Which share of Sn replaced by Ge gives SiSn (wurtzite) a density of 4.48 g/cm³, within 0.02 g/cm³, is the question here, and calculations with PBEsol in VASP settle it. Runs are available at 0, 16.7, 50, 83.3 and 100 % and at no other settings.

The first run, at 100 %, gives 3.94 g/cm³. The initial run, at the extreme setting, undershoots. Since nothing lies further out, the search continues inward with 50 %, which returns 4.30 g/cm³. A straight line through the last two runs reaches the target at about 25 %. The nearest available setting is 16.7 %, and it gives 4.47 g/cm³. This is within the tolerance of the target value, so the search ends.